Target: a density of 7.8 g/cm³ (within 0.1 g/cm³) among 11 crystals that contain hafnium. Candidates are calculated one at a time with LAK using VASP 6.6.1. The candidates and their mean atomic masses, known in advance:

```
candidate              mean atomic mass (u)
CaHf2PbO6 (Pmm2)                      70.03
HfNiSi (half-Heusler)                 88.42
Hf2SiC (R-3m)                         99.27
HfGeN2 (P4/mmm)                       69.78
HfAl2PbO6 (P4/mmm)                    53.56
HfPtSi (half-Heusler)                133.89
HfCd (P4/nmm)                        145.45
HfTiN2 (P4/mmm)                       63.59
HfSiO4 (P-3m1)                        45.10
HfTiO4 (R-3m)                         48.39
SrHf2PbO6 (Pmm2)                      74.78
```

Within crystals that contain hafnium, earlier data link a higher mean atomic mass with a higher density in most cases. This guides the choice, and the rule is not applied beyond crystals that contain hafnium.

The search begins with HfCd, whose density comes out at 10.6 g/cm³.

Above target, so a lower mean atomic mass is needed. Hf2SiC, at 99.27 u, gives 10.5 g/cm³.

The next candidate, HfAl2PbO6, has a lower mean atomic mass of 53.56 u and gives 8.7 g/cm³.

The result exceeds the target. Next is HfSiO4, whose mean atomic mass is lower at 45.10 u, and it gives 3.4 g/cm³.

The last two results, joined by a straight line, point to a mean atomic mass of about 52.12 u. Of the remaining crystals, HfTiO4 (48.39 u) is nearest, with 7.9 g/cm³.

The value lies within the tolerance, so this crystal is the answer to the search.